## A search for a target mean nearest-neighbour distance of Si3N4 (P6_3/m) by adjusting the share of Si replaced by Ge

The aim is to find the share of Si replaced by Ge at which the mean nearest-neighbour distance of Si3N4 (P6_3/m) reaches 1.748 Å, within 0.002 Å. Calculations with MACE-MPA-0 in MACE are used to answer this. The choice is limited to 0, 16.7, 66.7, 83.3 and 100 %, because runs were possible only at these settings.

A first run at 0 % results in 1.742 Å. With the first run at the limit of the range and its value too low, only the settings on the far side were left to try. 66.7 % came next and gave 1.787 Å. A linear estimate from the last two runs puts the target at about 9 %, so the next run is at 16.7 %, the nearest setting available. It gives 1.747 Å. The difference from the target is within the tolerance, and the search was complete after three runs.